# Which pressure gives AlSb (zinc blende) the volume per atom we want?

At which pressure does the volume per atom of AlSb (zinc blende) reach 28.1 Å³, to within 0.2 Å³? Calculations with PBE in GPAW can answer that. Here the choice is restricted: a run can be set up at 0, 2, 4 and 8 GPa, but nowhere else.

A first calculation is made at 0 GPa. It returns 30.1 Å³. It is well established that pressure lowers the volume per atom. Given that the current value is too high, 2 GPa is the natural next choice, and it yields 29.0 Å³.

By a linear estimate from the last two runs, the target lies near 3.6 GPa. The run at 4 GPa, the nearest setting available, gives 28.1 Å³. With that, the target of 28.1 Å³ is met within the tolerance after three runs.